The task is to identify which of 11 crystals of two elements has an effective electron mass of 0.57 mₑ, within 0.01 mₑ. The effective electron mass is calculated with LDA in PySCF 2.15.1, one candidate at a time. The calculations were performed on structures that had been relaxed with PBE+D3(BJ) beforehand. The candidates and their minimum direct gap, as known from earlier calculations, are given in the table below.

```
candidate  structure  minimum direct gap (eV)
MoS2        P6_3/mmc                      1.7
AuI         P4_2/ncm                      1.5
MoSe2       P6_3/mmc                      1.5
MoS2             R3m                      1.8
As2Se3          C2/m                      0.6
HfS3          P2_1/m                      1.0
Bi2S3           Pnma                      1.1
SnS2          P6_3mc                      1.3
WSe2        P6_3/mmc                      1.6
Sb2Te3          Pnma                      0.4
CdI2          P6_3mc                      2.2
```

The choice of candidates is guided by earlier results for crystals of two elements, in which a larger minimum direct gap mostly accompanies a larger effective electron mass.

1. The first candidate is MoSe2, with a calculated effective electron mass of 0.52 mₑ.
2. This is too low, so a crystal with a larger minimum direct gap is taken next. The choice is MoS2 (P6_3/mmc), with a minimum direct gap of 1.7 eV, and it gives 0.57 mₑ.

This crystal therefore meets the target of 0.57 mₑ, and the search concludes after two runs.